Adjustment of pressure to set the band gap of GeO2 (rutile)

This section finds, by G0W0@PBE calculations in VASP, the pressure at which the band gap of GeO2 (rutile) comes within 0.040 eV of 4.131 eV. Structures: relaxed with PBEsol prior to the calculations reported here. Calculations are available only at 0, 3, 6, 9 and 12 GPa.

At 0 GPa, the calculation yields 3.631 eV. Run 1 was placed at a boundary setting and returned a value below the target. All remaining candidates lie on one side of it. The next run, at 6 GPa, returned 4.044 eV. The target has not yet been reached in this direction. At 9 GPa, further on, the value is 4.238 eV. Neither 6 GPa nor 9 GPa gives a result within the tolerance, although the target 4.131 eV lies between their results and no setting lies between them. The better of the two is 6 GPa, at 4.044 eV. The linear estimate for the target is about 7.3 GPa.